Which of the crystals that contain oxygen meets a shear modulus target

Of 9 crystals that contain oxygen, which reaches a shear modulus of 73.9 GPa (tolerance 2.0 GPa)? Each candidate is calculated in turn with MACE-MPA-0 in MACE.

Candidates and their formation energy from prior calculations:

```
candidate  structure  formation energy (eV/atom)
K2ZrRuO6       Fm-3m                      -2.031
NbAlO4          Cmmm                      -2.860
LuYAl2O6          Pm                      -3.395
YCu3Au2O6       C2/m                      -0.966
ScSb5O12        R-3m                      -1.741
CsYHf2O6      P4/mmm                      -3.251
SrHf2PbO6      Fm-3m                      -3.119
La2ScGaO6      Fm-3m                      -3.148
Ba2NbRuO6      Fm-3m                      -2.505
```

Among crystals that contain oxygen, those with a higher formation energy have mostly had a lower shear modulus in earlier results. The choice follows this trend.

First run on NbAlO4: 99.0 GPa. The result is too high. The next candidate is K2ZrRuO6, with a higher formation energy of -2.031 eV/atom. It gives 74.7 GPa. The target was 73.9 GPa, and this crystal meets it. Search stopped after two runs.